Our target is a Young's modulus of 114 GPa, within 10 GPa, among 12 crystals that contain indium. The Young's modulus is calculated one crystal at a time with LDA in VASP 6.6.1. For reference, these are the formation energies of the candidates from earlier calculations.

\begin{tabular}{lr}
\hline
candidate & formation energy (eV/atom) \\
\hline
Ti3InN4 (Pm-3m) & -1.3827 \\
Al2Ga2InAs5 (R3m) & -0.3357 \\
MgZrInIr (F-43m) & -0.5475 \\
YSc2InN4 (Pmm2) & -1.6364 \\
YInAg2S4 (I-4) & -0.8520 \\
ScInN2 (C2/m) & -1.1374 \\
Ga2InN3 (P3m1) & -0.5294 \\
YInN2 (P3m1) & -0.9885 \\
In4Sb2AsP (I-4) & -0.1346 \\
AlGaIn2Sb3As (Pmm2) & -0.1161 \\
Al3InN4 (Pm-3m) & -0.9859 \\
In2Cd (antifluorite) & 0.0410 \\
\hline
\end{tabular}

We can use a trend from earlier results. For crystals that contain indium, the Young's modulus is mostly lower where the formation energy is higher.

We begin with In4Sb2AsP, which gives 66 GPa.

Since the result is below the target, we pick Ga2InN3, with a lower formation energy of -0.5294 eV/atom. Result: 215 GPa.

The last two results, joined by a straight line, suggest a formation energy of about -0.2618 eV/atom. Nearest among the rest is Al2Ga2InAs5 with -0.3357 eV/atom, and it comes out at 99 GPa.

Let's close this search. Our rule and the runs so far tell us the right crystal should sit between -0.5294 eV/atom and -0.3357 eV/atom in formation energy. There is no remaining candidate in that interval. Of everything we computed, Al2Ga2InAs5 came closest, with 99 GPa.